We search 8 single layers for one with an electron affinity of 4.00 eV, within 0.03 eV, and calculate the electron affinity with PBE+D4 in CP2K for one candidate at a time. A relaxation with PBE provides the crystal structures for these calculations. The table shows the band gap of every candidate, taken from earlier calculations.

```
candidate,band gap (eV)
MgCd3I8,2.502
InS,1.648
MgI2,3.681
CdI2,2.559
Mg3CdI8,2.594
MgCdI4,2.424
InTe,1.330
InSe,1.390
```

Earlier results for single layers show that those with a larger band gap mostly have a smaller electron affinity, and this guides the choice.

The first candidate is InTe, and its electron affinity comes out at 4.04 eV. The last value lies above the target, so the next candidate needs a larger band gap. We choose InSe (1.390 eV), which gives 4.56 eV. For InSe, the value moves the wrong way despite its band gap. So band gap is not the only factor, and the search continues. We are above the target and move to a larger band gap: MgCdI4, at 2.424 eV, yields 4.09 eV. A linear estimate from the last two results suggests a band gap of roughly 2.622 eV. The closest remaining candidate is Mg3CdI8, with 2.594 eV, whose calculation yielded 4.02 eV. This is the crystal in question, and the search ends after four runs.